Among 15 crystals of space group R3m that contain sulfur, a crystal with an elastic constant C33 of 67 GPa ± 4 GPa is sought. Candidates are calculated one after another using MACE 0.3.16 at the MACE-MPA-0 level.

The mean nearest-neighbour distance of each candidate is known from earlier calculations and is listed below.

```
candidate   mean nearest-neighbour distance (Å)
Sn4SeS7                                    2.61
MgHgS2                                     2.50
EuTlSeS                                    2.99
ZnCuTeS                                    2.37
NaCu3SO                                    1.95
Zn2Cd2HgS5                                 2.46
Cd2TeS                                     2.66
Zn4Te2SeS                                  2.51
Ge4Te3S                                    2.68
Mg2Hg2SeS3                                 2.52
Cd4HgS5                                    2.57
NbVCS                                      2.23
Cd2Hg2SeS3                                 2.60
Ga2CS                                      2.07
MgHg4S5                                    2.56
```

The choice of candidates is guided by earlier results for crystals of space group R3m that contain sulfur, in which a larger mean nearest-neighbour distance mostly goes with a lower elastic constant C33.

Starting with Cd4HgS5, a value of 81 GPa was obtained. Since the value was above the target, Sn4SeS7 was tried next, with a larger mean nearest-neighbour distance of 2.61 Å. The result was 84 GPa. The value obtained for Sn4SeS7 runs counter to the rule of thumb, indicating that the mean nearest-neighbour distance is not all that matters. The search is therefore continued. As the last result is too high, Ge4Te3S, with a larger mean nearest-neighbour distance (2.68 Å), was calculated next and gave 33 GPa. Being below the target, the result points to a smaller mean nearest-neighbour distance. For Cd2TeS (mean nearest-neighbour distance 2.66 Å), the calculation gave 69 GPa. This crystal reproduces 67 GPa within the tolerance and is therefore the one that was looked for.